**Control of band gap in Si3Ge3N8 (Imm2) by biaxial strain in the (001) plane**

At which biaxial strain in the (001) plane does the band gap of Si3Ge3N8 (Imm2) reach 2.383 eV, within 0.020 eV? This is answered by calculations with r2SCAN in VASP. Only the settings 0, +1, +2 and +3 % can be computed.

The first run, at 0 %, gives 2.697 eV.

An extreme setting was used first, and the value it produced is above the target. Because no setting lies further out, the search proceeds inward to +1 %, which gives 2.663 eV.

The value moved toward the target without reaching it, so we continue to +3 %. The result is 2.375 eV.

This is within the tolerance, so the search ends.

By interpolation between the runs, the exact target of 2.383 eV would lie at about +2.94 %.